For 10 crystals that contain cadmium, the bulk modulus is not yet known. The crystal that reaches 201 GPa, within 4 GPa, is located by calculating the candidates successively with PET-OMAD-S in UPET. Previous calculations have established the mean nearest-neighbour distance of all candidates. The values are collected in the table that follows.

| candidate | structure | mean nearest-neighbour distance (Å) |
|---|---|---|
| Mg3CdO4 | Pm-3m | 2.198 |
| CdO | wurtzite | 2.186 |
| MgCdGe2O6 | Pmn2_1 | 1.952 |
| CdHgSeS | P3m1 | 2.559 |
| BeCd2Te2S | I-4m2 | 2.502 |
| CdAg5Pb2 | Pmm2 | 2.896 |
| Cd8CuPt3 | Pm-3m | 2.700 |
| Zn2CdHg7Te10 | P1 | 2.744 |
| Cd4Te3Se | P-4m2 | 2.752 |
| Zn4CdTe5 | R3m | 2.645 |

The choice follows a trend seen in earlier results for crystals that contain cadmium, in which a larger mean nearest-neighbour distance mostly goes with a lower bulk modulus. Starting with CdHgSeS, one obtains a bulk modulus of 53 GPa. Since the value is too low, CdO is calculated next, its mean nearest-neighbour distance (2.186 Å) being smaller. The result is 102 GPa. Being too low, this result points to a crystal with a smaller mean nearest-neighbour distance. The choice falls on MgCdGe2O6 (1.952 Å), which yields 199 GPa. This value agrees with the target of 201 GPa within the tolerance, so this crystal is the one sought.